Target: a mean nearest-neighbour distance of 2.79 Å, within 0.02 Å. Candidates: 11 crystals of space group C2/m. Each is calculated in turn with SevenNet-0 in SevenNet 0.13.0.

The table lists the mean atomic mass of all candidates, known beforehand.

| candidate | mean atomic mass (u) |
|---|---|
| Li2Au3Sn | 121 |
| Sr2HfRuO6 | 55 |
| CrMo5N6 | 51 |
| BaBiO3 | 79 |
| Y2Ti2O7 | 35 |
| Ti4Pb2O9F2 | 46 |
| Fe3Ni4 | 57 |
| VWSi4 | 58 |
| Ba2LaNbO6 | 60 |
| W3Si4Ge2 | 90 |
| Fe2CoNi3Pd2 | 70 |

Earlier results for crystals of space group C2/m show that a higher mean atomic mass mostly goes with a larger mean nearest-neighbour distance. This guides the choice.

The search starts with VWSi4. The result is 2.57 Å. Too low, so the search moves to a higher mean atomic mass. BaBiO3 has 79 u and gives 2.30 Å. BaBiO3 goes against the rule of thumb. Its result is further from the target. The mean atomic mass alone does not decide. The search continues. Since the result is too low, we chose Li2Au3Sn, whose mean atomic mass is higher at 121 u, and obtained 2.79 Å. This crystal meets the target. Done.